Which of 8 crystals of space group I4/mmm has a mean nearest-neighbour distance of 2.8814 Å, within 0.0300 Å? The mean nearest-neighbour distance was calculated for one candidate at a time with PET-OMAD-S in UPET 0.3.1.

For every candidate, the mean atomic mass is known beforehand and given below.

```json
[
  {"candidate": "ZrPd2Si2", "mean atomic mass (u)": 72.0},
  {"candidate": "BaAl2Si2", "mean atomic mass (u)": 49.5},
  {"candidate": "Li3SbO4", "mean atomic mass (u)": 25.8},
  {"candidate": "MgPb2H6", "mean atomic mass (u)": 49.4},
  {"candidate": "BeAu2", "mean atomic mass (u)": 134.3},
  {"candidate": "LaSc3N4", "mean atomic mass (u)": 41.2},
  {"candidate": "LuOs2Si2", "mean atomic mass (u)": 122.3},
  {"candidate": "ZrAu2", "mean atomic mass (u)": 161.7}
]
```

Among crystals of space group I4/mmm, a higher mean atomic mass has in earlier results mostly gone together with a larger mean nearest-neighbour distance, and the search makes use of this.

1. Starting with Li3SbO4, the result is 2.0145 Å.
2. To raise the result, a candidate with a higher mean atomic mass is needed. ZrAu2, at 161.7 u, gives 2.8813 Å.

This is the crystal that was looked for, and the search concludes after two runs.